Search over the pressure for a target lattice parameter a of LiNbO3 (R-3)

The aim is a lattice parameter a of 5.1399 Å for LiNbO3 (R-3), within 0.0070 Å. The pressure required is searched for with AM05 in VASP. Calculations are available for 0, 4, 8 and 12 GPa only.

At 0 GPa, the first run yields 5.2388 Å.

It is known that pressure usually shortens the lattice parameters. As the current value is too high, 4 GPa is run next and gives 5.1847 Å.

The target is estimated at about 7.3 GPa by a straight line through the last two points. A run at 8 GPa, the nearest available setting, gives 5.1404 Å.

With this, the tolerance is satisfied. In total, three runs were made.